Using r2SCAN in VASP, we calculate the effective electron mass of 14 crystals of space group I-42d one by one until a value of 0.362 mₑ, within 0.030 mₑ, turns up. The candidates and their band gap, as found in earlier calculations, are these:

```
candidate  band gap (eV)
CaSiN2              4.48
B2SeC               1.06
SiO2                6.53
Al2CS               2.07
B2CS                1.64
CdSiSb2             0.54
BaGeH2O4            4.94
CuBSe2              1.72
GaCuSe2             0.56
SnSe2               1.68
CaGeH2O4            4.98
SrGeH2O4            4.90
MgCN2               4.64
CaLa2S4             2.55
```

Among crystals of space group I-42d, a larger band gap has mostly gone with a larger effective electron mass in earlier results, and this guides which candidate we try.

For CdSiSb2, the first crystal calculated, the effective electron mass is 0.043 mₑ.

The result is below the target, which points to a crystal with a larger band gap. For CaLa2S4, with a band gap of 2.55 eV, the value obtained is 0.678 mₑ.

A linear estimate based on the last two results gives a band gap of about 1.55 eV. The closest remaining candidate, B2CS with 1.64 eV, gives 0.351 mₑ.

The value is within the tolerance, so the search ends with this crystal after three runs.